This section finds the thickness of a film with (110) faces at which MnNi (CsCl type) has a mean nearest-neighbour distance of 2.433 Å, within 0.001 Å. The runs use PBEsol in GPAW 26.7.0. Runs are available only at 6.1, 8.1, 10.1 and 12.2 Å.

The search starts at 12.2 Å. This gives 2.449 Å. Too high a result at the end of the range leaves only one direction open. The first run gave such a result. The next run therefore uses 10.1 Å. It yields 2.445 Å. The direction was right, but the step was too small. A run further on, at 6.1 Å, gives 2.433 Å. The result is close enough to the target. The search took three runs.

The table that follows summarises the runs. Their order is the order of calculation.

| thickness (Å) | mean nearest-neighbour distance (Å) |
|---|---|
| 12.2 | 2.449 |
| 10.1 | 2.445 |
| 6.1 | 2.433 |